This report tracks a search for the pressure that brings the mean nearest-neighbour distance of TaN (P-62m) to 2.0714 Å within 0.0008 Å, using r2SCAN in the unnamed plane-wave code. Calculations can be run at 0, 3, 6 and 9 GPa and at no other settings.

Starting at 3 GPa gives 2.0765 Å. It is known that pressure usually brings the atoms closer together. With the value too high, the next setting is 6 GPa, and it gives 2.0714 Å. This is within tolerance of the target, so the search ends.